The question is which pressure brings the lattice parameter a of AlGa5As4P2 (R3) to 6.5978 Å within 0.0080 Å. It is answered by runs with PET-OMAD-S+D3(BJ) in UPET. The available settings are limited to 0, 2, 4 and 6 GPa.

A first calculation at 2 GPa yields 6.6972 Å. So far the value is too high. It is known that pressure usually shortens the lattice parameters. This points to 6 GPa as the next setting. The result is 6.5982 Å. This is within the tolerance. The search ends.